### Finding the right pressure for a chosen lattice parameter a in SrSc2SnO6 (R32)

At which pressure does the lattice parameter a of SrSc2SnO6 (R32) reach 5.56 Å, within 0.01 Å? Calculations with PET-MAD-S 1.6 in UPET can answer this. Runs were possible at a fixed set of settings only. These were 0, 4, 8 and 12 GPa.

We start at 12 GPa. The result is 5.53 Å. It is known that pressure usually shortens the lattice parameters. With the value too low, the search turns to 4 GPa. The result there is 5.59 Å. A straight line through the last two runs hits the target at about 8.0 GPa. The nearest available setting is 8 GPa. It gives 5.56 Å. The value is within the tolerance. No further runs are needed.